I searched for the strain along the line at right angles to a shortest lattice vector under uniaxial stress that gives FeNiPBr (single layer) a maximum zone-centre phonon frequency without LO shift of 380.59 cm⁻¹, accepting a deviation of 0.40 cm⁻¹. All runs used PET-OMat-S with UPET. No settings other than -1.6, -0.8, 0, +0.8 and +1.6 % can be used for the runs.

At 0 %, the calculation gives 375.48 cm⁻¹. This falls short of the target. To find out which direction raises it, a second run at -0.8 % was made, giving 372.99 cm⁻¹. Drawing a straight line through the two most recent points puts the target near +1.64 %, so the next run is at +1.6 %, the closest setting available, and it yields 380.53 cm⁻¹. This lies within the tolerance, so the search ends here.